How the minimum direct gap of AgHF2 (R-3m) depends on pressure

The question is at which pressure the minimum direct gap of AgHF2 (R-3m) reaches 1.842 eV, within 0.010 eV. I answered it with PW91 calculations in FLEUR. The geometries come from an earlier relaxation with PBEsol. That is not the method behind the values here. I can only run it at 0, 4, 8 and 12 GPa.

At 4 GPa, the first result is 1.749 eV.

This is too low. I needed a second point to see the direction. At 8 GPa I get 1.804 eV.

A linear estimate through the last two runs points to about 10.8 GPa. 12 GPa is the nearest setting available, and it gives 1.845 eV.

This one is within the tolerance. The search is finished.

For reference, this is the full list of runs in order.

| pressure (GPa) | minimum direct gap (eV) |
|---|---|
| 4 | 1.749 |
| 8 | 1.804 |
| 12 | 1.845 |